Calculations with PET-OMAD-S+D3(BJ), performed in UPET, are used to determine the biaxial strain in the (010) plane at which Ru2SiGe (P2_1) attains a density of 9.769 g/cm³, within 0.020 g/cm³. The setting can take only the values -1.2, 0, +1.2 and +2.4 %, and no others are available for calculation.

The search begins at 0 %, where the result is 9.653 g/cm³.

At this stage the result was too low. It is known that stretching a crystal usually lowers its density. Accordingly, the search moved to -1.2 %, where the calculated value was 9.758 g/cm³. This result lies within the tolerance, and the search ended.